The target is a longitudinal speed of sound of 7.75 km/s, within 0.20 km/s, among 12 crystals of space group P-43m. The longitudinal speed of sound is obtained for one candidate at a time from PET-OMat-S calculations in UPET 0.3.1. Values of the volume per atom, known from earlier calculations, are tabulated below for all candidates.

| candidate | volume per atom (Å³) |
|---|---|
| Ga3AlN4 | 11.47 |
| Si3Bi4 | 32.39 |
| ScAl3N4 | 11.62 |
| Li4Ga4SiGe3 | 17.73 |
| Al4SbAs3 | 25.15 |
| Ti3SiC4 | 12.64 |
| Si3Sb4 | 28.64 |
| Si3As4 | 22.09 |
| Sr4GeBr4 | 41.94 |
| Y3ScPt4Bi4 | 25.02 |
| Si3P4 | 18.80 |
| Co4Mo4SiGe3 | 14.82 |

In earlier results for crystals of space group P-43m, the volume per atom and the longitudinal speed of sound mostly move in opposite directions: a larger volume per atom goes with a lower longitudinal speed of sound. This is used to select candidates.

The first crystal calculated is Sr4GeBr4, with the result 2.93 km/s. Since the value is too low, a candidate with a smaller volume per atom follows, namely Si3As4 with 22.09 Å³. The calculation gives 5.13 km/s. With the value too low, Ga3AlN4 is chosen next for its smaller volume per atom of 11.47 Å³. Its result is 7.78 km/s. The search is complete, since this crystal meets the target, 7.75 km/s.